To identify a crystal with a density of 6.689 g/cm³ (tolerance 0.400 g/cm³) among 11 crystals of space group I4/mmm, PBE calculations were run in VASP 6.6.1 for one candidate at a time.

The mean atomic mass was already known for every candidate and is listed below.

```
candidate  mean atomic mass (u)
InTe4                       125
MgSc2C2                      28
TaAu2Mo2                    153
InSb                        118
Pt                          195
CsSi4Sb2                     70
Sn2Pb                       148
Fe3Cl                        51
LiSi2N2                      18
AgBr3                        87
CuGe2                        70
```

Candidates were selected using the trend found earlier for crystals of space group I4/mmm: a higher mean atomic mass mostly came with a higher density.

The first candidate was MgSc2C2, for which the density came out as 2.578 g/cm³.

Since the value fell short of the target, the next candidate had a higher mean atomic mass. This was CsSi4Sb2 (70 u), which gave 4.020 g/cm³.

A straight line through the last two results placed the target at a mean atomic mass of about 148 u. Of the remaining candidates, Sn2Pb came closest (148 u) and gave 8.394 g/cm³.

From the last two results, a straight line indicated a mean atomic mass of about 118 u. Of the crystals not yet calculated, InSb (118 u) was closest and gave 6.579 g/cm³.

This crystal met the requirement, and the search ended after four runs.